The target is a volume per atom of 13.725 Å³ for SiO2 (P6_422), with a tolerance of 0.020 Å³. The setting varied is biaxial strain in the (0001) plane. Each run is a PBEsol calculation in VASP 6.6.1. Runs are available only at -1.6, -0.8, 0, +0.8 and +1.6 %.

At +0.8 %, the first result is 13.942 Å³. The value so far is too high. It is known that stretching a crystal usually gives it more volume. The next setting is therefore −0.8 %. It gives 13.765 Å³. The last change moved the value the right way. Going further, to −1.6 %, gives 13.669 Å³. The results for −1.6 % and −0.8 % lie on either side of 13.725 Å³. These two settings are neighbours, so nothing lies between them. Neither is close enough. −0.8 % comes closest, with 13.765 Å³. Interpolating in a straight line gives about −1.13 %.